Search among crystals that contain nitrogen for a specified band gap

Which of 13 crystals that contain nitrogen has a band gap of 0.4 eV, to within 0.1 eV? Candidates are calculated one after another with revPBE in GPAW. Relaxation of the crystal structures had been carried out beforehand with PBE.

Each candidate is listed below with its previously known mean atomic mass.

| candidate | structure | mean atomic mass (u) |
|---|---|---|
| TaNb2N3 | Immm | 68.13 |
| Ta2WCN2 | Amm2 | 97.63 |
| GaIn3N4 | Cm | 58.78 |
| AlGa2N3 | Imm2 | 34.74 |
| YSc4Al2N7 | C2/m | 30.05 |
| Sc2GaInN4 | P1 | 41.31 |
| B4PN3 | P-43m | 14.53 |
| Y3AlGa3InN8 | Pm | 45.61 |
| ScGaBN3 | P3m1 | 27.92 |
| HfSi3Pb2N8 | Pm | 56.37 |
| ZrSi4GeN8 | Pm | 27.73 |
| Sc2InN3 | C2/m | 41.13 |
| Ge2N2O | Cmc2_1 | 37.85 |

Previous results for crystals that contain nitrogen suggest that the band gap is mostly smaller when the mean atomic mass is higher, and the candidates are chosen accordingly.

1. Ge2N2O is taken as the starting candidate, and its band gap is found to be 2.7 eV.
2. With the value too high, Ta2WCN2 is chosen next for its higher mean atomic mass of 97.63 u. The calculation returns 0.0 eV.
3. Too low. The search turns to TaNb2N3, whose mean atomic mass of 68.13 u is lower, and finds 0.0 eV.
4. This lies below the target. With its lower mean atomic mass of 58.78 u, GaIn3N4 is calculated next and gives 0.0 eV.
5. With the value too low, Y3AlGa3InN8 is chosen next for its lower mean atomic mass of 45.61 u. The calculation returns 1.1 eV.
6. A straight line through the last two results puts the target at a mean atomic mass of about 53.99 u. Among the remaining candidates, HfSi3Pb2N8 comes nearest, with 56.37 u, and it gives 0.5 eV.

This is close enough to the target of 0.4 eV, and the search concludes with this crystal after six runs.